# Searching films that contain silicon for a given work function

The task in this entry is to find, among 12 films that contain silicon, one whose work function is 4.682 eV within 0.030 eV. Each candidate is calculated separately with PBE in CP2K. Earlier calculations give the following values of mean nearest-neighbour distance for the candidates.

```
candidate        crystal structure                    film  mean nearest-neighbour distance (Å)
Ni3SiGe2(001)                    –  9 Å, Si at the surface                                 2.33
CoNi2PtSi4(100)             P2_1/m                   7.7 Å                                 2.30
HfCo2Si2(100)               I4/mmm                   3.7 Å                                 2.32
TiSi2(001)                    Fddd                   8.5 Å                                 2.51
TiWSi2(010)                      –   8 Å, W at the surface                                 2.62
TiNbSi4(110)                  F222                   8.3 Å                                 2.52
WSiGe(100)                    I4mm                   6.5 Å                                 2.59
ZrSiS(100)                  P4/nmm                   8.9 Å                                 2.57
PdIrSi2(100)                Pmn2_1                   5.2 Å                                 2.38
TaAlSi(0001)                     –  9 Å, Al at the surface                                 2.61
CoPtSi2(001)                  P2_1                  14.1 Å                                 2.36
NbWSi4(010)                 P2_1/m                   6.9 Å                                 2.58
```

The choice is guided by a trend seen earlier for films that contain silicon. Where the mean nearest-neighbour distance is larger, the work function is mostly smaller. The first candidate is Ni3SiGe2(001), and its work function comes out as 4.438 eV. That is too low, so I turn to a crystal with a smaller mean nearest-neighbour distance: CoNi2PtSi4(100), whose mean nearest-neighbour distance is 2.30 Å. It gives 5.154 eV. A linear estimate from the last two results places the target near a mean nearest-neighbour distance of 2.32 Å. The closest remaining candidate is HfCo2Si2(100) (2.32 Å). It gives 4.693 eV. This is the crystal I was looking for.